### Finding a crystal with a given effective hole mass among crystals of space group P3m1

We had 14 crystals of space group P3m1 and wanted one with an effective hole mass of 0.7 mₑ, give or take 0.1 mₑ. Each candidate took its own PBEsol calculation in GPAW 26.7.0, one after the other. The geometries came from an earlier relaxation with PBE. Earlier calculations had already given us the minimum direct gap of all the candidates. They are listed here.

| candidate | minimum direct gap (eV) |
|---|---|
| YGa2N3 | 1.460 |
| ZnCdHgS3 | 0.345 |
| Mg4SiGeO8 | 3.750 |
| MgCd3Te2Se2 | 0.335 |
| Al3SbAsP | 0.519 |
| Si5GeC6 | 3.006 |
| Y2GaN3 | 0.915 |
| Zn3CdTe4 | 0.683 |
| ZnPb2Te2S | 0.903 |
| Y3Sc2GaN6 | 0.981 |
| MgZn2CdTe4 | 0.913 |
| K3BiSbCl9 | 2.735 |
| Rb3BiSbCl9 | 2.741 |
| Na3BiSbCl9 | 2.679 |

Earlier results for crystals of space group P3m1 showed that those with a larger minimum direct gap mostly had a larger effective hole mass. We used that to guide the choice. We picked K3BiSbCl9 to start with, and it came out at 1.0 mₑ. The value was too high. Next came Na3BiSbCl9, a crystal with a smaller minimum direct gap (2.679 eV), and it gave 0.7 mₑ. That result met the target, and we were done after two runs.